Target: a minimum direct gap of 2.163 eV for MgTe (wurtzite), with a tolerance of 0.005 eV. We vary the strain along [1-100] under uniaxial stress and calculate each case with LDA in Quantum ESPRESSO 7.5. The crystal structures were relaxed beforehand with PBEsol, a different method from the one used here. Any run has to use one of 0, +1, +2 and +3 %. Settings in between are not available.

The first run, at 0 %, gives 2.271 eV. The first run used an end of the available range and gave a value above the target. Only settings on one side remain, so +2 % is run next. It gives 2.201 eV.

Fit a straight line to the last two results and the target lands at roughly +3.1 %. At +3 %, the nearest setting, we get 2.161 eV. This is close enough to 2.163 eV, within the tolerance. The search ends after three runs.

The table below lists every run described above, in the order they were made.

| strain (%) | minimum direct gap (eV) |
|---|---|
| 0 | 2.271 |
| 2 | 2.201 |
| 3 | 2.161 |